## A search over share of In replaced by Al for a chosen band gap of Ga2In6Te3Se5 (Pm)

Calculations with LDA in VASP 6.6.1 were used to determine at which share of In replaced by Al the band gap of Ga2In6Te3Se5 (Pm) came to 0.239 eV, within 0.030 eV. Before these calculations, the structures had been relaxed using r2SCAN+D3(BJ). The calculations were restricted to the settings 16.7, 66.7, 83.3 and 100 %, and no other values were accessible.

The first run, at 100 %, gave 0.831 eV. Since the first run was at the limit of the range and gave too high a value, every remaining candidate lay on one side of it. The following run used 83.3 % and returned 0.802 eV. The result had moved towards the target but fell short, and the next run, at 16.7 %, gave 0.239 eV. This was within the tolerance, and the search ended there.